## Target transverse speed of sound within crystals of space group R3m

This search covers 16 crystals of space group R3m. It seeks a transverse speed of sound of 1.7 km/s (tolerance 0.1 km/s) and calculates it with SevenNet-l3i5 in SevenNet 0.13.0 for one candidate at a time. The table lists the mean nearest-neighbour distance of every candidate, taken from earlier calculations.

```
candidate	mean nearest-neighbour distance (Å)
Al4AsP3	2.39
GdY2Fe9	2.60
Zr2HfCrN4	2.20
ZrSnSe3	2.64
Ti3TaCo8	2.48
In4BiAsP2	2.65
Y2Sc2AlN5	2.28
Mg2ZnCdO4	2.17
ZrHf4CN4	2.26
Nb2Co7WMo3	2.48
AlBP2	2.06
Zn2In2CdO6	2.07
ZnHgSeS	2.45
AlBAs2	2.22
Ga5BiSb4	2.68
Mg3Zn2Se2S3	2.43
```

Guide for crystals of space group R3m, from earlier results: a larger mean nearest-neighbour distance mostly comes with a lower transverse speed of sound. First: AlBAs2, with a transverse speed of sound of 2.8 km/s. The result exceeds the target, so the search moves to a larger mean nearest-neighbour distance: Ti3TaCo8 (2.48 Å) yields 2.7 km/s. Too high, so next is In4BiAsP2, with its larger mean nearest-neighbour distance (2.65 Å). It comes out at 1.9 km/s. Above the target. A larger mean nearest-neighbour distance is tried with Ga5BiSb4 (2.68 Å), which gives 1.7 km/s. This crystal is the one looked for, found after four runs.